## Biaxial strain in the plane normal to [001] needed to reach a target volume per atom in SiO2 (rutile)

For SiO2 (rutile), the question is which biaxial strain in the plane normal to [001] gives a volume per atom of 8.16 Å³, within 0.01 Å³. Calculations with PBE, run in the unnamed code, are used to answer it. Keep in mind that runs exist only for -2.45, 0, +1.06, +1.25 and +4.78 %, so the answer must be one of these settings.

A first calculation at 0 % yields 8.04 Å³.

Because stretching a crystal usually gives it more volume, a result that is too low tells us which side to search on. The next run uses +1.06 % and gives 8.17 Å³.

The value is within the tolerance, which completes the search after two runs.

An interpolation between the runs puts the exact value of 8.16 Å³ at about +0.978 %.